Which biaxial strain in the (100) plane gives Ba2TaGaO6 (P4/mmm) a volume per atom of 13.62 Å³, within 0.03 Å³? Runs with MACE-MPA-0 in MACE 0.3.16 settle the question. Calculations are available only at the following settings: -1.2, 0, +1.2 and +2.4 %.

The first run, at +2.4 %, gives 14.29 Å³. It is known that stretching a crystal usually gives it more volume. As the value is too high, the search moves to +1.2 % and obtains 14.06 Å³. A straight line through the last two runs reaches the target at about -1.1 %. The nearest available setting, -1.2 %, gives 13.62 Å³. The value falls inside the tolerance around the target, 13.62 Å³, and the search ends.